Searching over the share of Si replaced by Ge for a target volume per atom in Si (diamond)

This section shows how the share of Si replaced by Ge needed for a volume per atom of 23.34 Å³ in Si (diamond) can be found by calculation. We accept a deviation of 0.20 Å³ and use PBE in GPAW. The calculations can be carried out only at the following settings: 0, 12.5, 50, 87.5 and 100 %.

Our starting point is 50 %, which gives 22.11 Å³. We are below the target, and from one result we cannot yet tell the direction. We therefore calculate at 12.5 % as well, with the result 20.89 Å³. A straight line through the last two results reaches the target at about 88 %. The nearest available setting is 87.5 %, which gives 23.47 Å³. The value agrees with the target of 23.34 Å³ within the tolerance, which concludes the search after three runs.